This section reports on a search among 9 crystals that contain titanium for one with an effective electron mass of 0.620 mₑ, with a tolerance of 0.020 mₑ. Each candidate is calculated in turn with vdW-DF in SIESTA 5.4.2. Earlier calculations give the following values of the minimum direct gap for the candidates.

| candidate | minimum direct gap (eV) |
|---|---|
| Zr2HfTiSe8 (Amm2) | 0.663 |
| Ti2CN4 (P-3m1) | 1.401 |
| CaTiO3 (cubic perovskite) | 2.344 |
| Ba2SrZrTi2O9 (Cmmm) | 2.143 |
| Mg2ZrTiO6 (Fm-3m) | 1.210 |
| TiSiO4 (Cmmm) | 1.091 |
| TiO2 (I4_1/amd) | 2.355 |
| SrTiO3 (cubic perovskite) | 2.193 |
| Ba2SrHfTi2O9 (Cmmm) | 2.176 |

Among crystals that contain titanium, earlier results indicate that a larger minimum direct gap mostly goes with a smaller effective electron mass. The selection of candidates is guided accordingly. The search started from Zr2HfTiSe8, for which the calculated effective electron mass is 4.629 mₑ. The last result is too high, so a crystal with a larger minimum direct gap was taken next: TiO2, with a minimum direct gap of 2.355 eV. It gave 0.617 mₑ. This identifies the crystal sought, and no further candidates need to be examined.